Using PBEsol in VASP, we look for the share of Ga replaced by Al at which the band gap of Ga2CdSe4 (I-4) comes to 1.476 eV, with a tolerance of 0.030 eV. For this question, the available settings are 0, 25, 50, 75 and 100 %, and we cannot compute any values in between.

We begin with a run at 100 %, which gives 2.025 eV. I start at one end of the range, and the result is too high. This leaves settings on one side only. With 50 %, the value becomes 1.578 eV. The last step goes in the right direction but not far enough, so we move on to 0 %. This gives 1.357 eV. The last two runs suggest, by a straight line, that the target lies at about 27 %. We therefore run at 25 %, the closest available choice, and get 1.462 eV. This meets the target of 1.476 eV within the tolerance, and the search finishes after four runs.

Here are all the runs described above, listed from first to last:

| share replaced (%) | band gap (eV) |
|---|---|
| 100 | 2.025 |
| 50 | 1.578 |
| 0 | 1.357 |
| 25 | 1.462 |